### Finding a target electron affinity among films with (11-20) faces that contain tin

The question here was which of the 12 films with (11-20) faces that contain tin reaches an electron affinity of 2.810 eV to within 0.050 eV. I used PBEsol in VASP and calculated the candidates one after the other.

I started from earlier calculations of the band gap, which I collected for all candidates in this table:

| candidate | crystal structure | film | band gap (eV) |
|---|---|---|---|
| CdSnAs2(11-20) | R-3m | 4.0 Å | 1.1 |
| Ge4SnTe2S3(11-20) | R3m | 6.0 Å | 0.5 |
| Sn2PbSe3(11-20) | P-3m1 | 4.2 Å | 1.2 |
| ZnSnSbAs(11-20) | R3m | 10.6 Å | 0.3 |
| GeSn2Te2S(11-20) | P3m1 | 8.4 Å | 0.6 |
| Si3Sn(11-20) | P3m1 | 4.0 Å, H-capped | 2.7 |
| Ge4SnTe4Se(11-20) | R3m | 8.4 Å | 0.5 |
| Si2Sn(11-20) | P3m1 | 6.2 Å, H-capped | 1.4 |
| GeSn(11-20) | R-3m | 6.5 Å, H-capped | 0.8 |
| Si2Ge3Sn(11-20) | P3m1 | 6.1 Å, H-capped | 1.4 |
| Sn5Se4S(11-20) | R-3m | 8.4 Å | 0.7 |
| NaSnN(11-20) | P6_3mc | 8.3 Å | 0.6 |

My choice was guided by a trend in earlier results for films with (11-20) faces that contain tin: those with a larger band gap mostly have a smaller electron affinity.

For ZnSnSbAs(11-20), the first candidate, I got an electron affinity of 4.500 eV. Because the result was too high, I looked for a larger band gap and chose Si3Sn(11-20) at 2.7 eV. I got 2.825 eV. So this is the crystal I was searching for, and I stopped at this point.